At which biaxial strain in the (001) plane does the strain normal to the plane of InCuSe2 (I-42d) reach -1.08 %, within 0.20 %? Calculations with PBEsol in the unnamed code answer this. We are restricted to runs at -1.5, -0.75, +0.75 and +1.5 %.

At -0.75 %, the first calculation gives 0.99 %. It is known that a crystal that is stretched in a plane usually gets thinner across it. Since the value so far is too high, this points the search toward +0.75 %, and that setting gives -1.02 %. Since this value lies within the tolerance, no further run is needed.